**Selecting among nitrogen-doped crystals by substitution energy**

Among 14 nitrogen-doped crystals, we seek one with a substitution energy of -2.34 eV, allowing a deviation of 0.30 eV. Each candidate is calculated separately with r2SCAN, using VASP 6.6.1. The table below shows the change in volume per atom of every candidate, as known from earlier calculations.

\begin{tabular}{lrrr}
\hline
candidate & crystal structure & defect & change in volume (\%) \\
\hline
RuO2 & P4\_2/mnm & N-doped, cell of 24 atoms & 0.345 \\
HfTiW2O8 & Cmmm & N-doped, cell of 24 atoms & 0.070 \\
Sr2Sc2As2C & P-6m2 & N-doped, cell of 28 atoms & -0.777 \\
AlInO3 & P6\_3/mmc & N-doped, cell of 30 atoms & 0.620 \\
Ge3Sn2C & P3m1 & N-doped, cell of 24 atoms & 0.510 \\
Ba2SrSn3O9 & P-3m1 & N-doped, cell of 30 atoms & 0.766 \\
Si4SnC5 & Cm & N-doped, cell of 30 atoms & -0.627 \\
Nb4Ag2O11 & R3c & N-doped, cell of 34 atoms & 0.756 \\
VC & rock salt & N-doped, cell of 32 atoms & -0.130 \\
HfC & rock salt & N-doped, cell of 32 atoms & -0.435 \\
HfGeO4 & I4\_1/a & N-doped, cell of 24 atoms & 0.904 \\
MgZn2O3 & P3m1 & N-doped, cell of 24 atoms & 0.883 \\
LaP3O9 & C222\_1 & N-doped, cell of 26 atoms & 1.341 \\
MgZn3O4 & Pm-3m & N-doped, cell of 32 atoms & 0.057 \\
\hline
\end{tabular}

In earlier results for nitrogen-doped crystals, a higher substitution energy mostly appears together with a larger change in volume per atom, and the search used this relation to decide which candidates to calculate.

For N-doped VC, the first crystal tried, the result is -1.32 eV. Being above the target, this calls for a smaller change in volume per atom. The next candidate is therefore N-doped HfC, whose change in volume per atom of -0.435 % leads to -2.32 eV. That result matches the target of -2.34 eV, so this crystal is the one that was sought.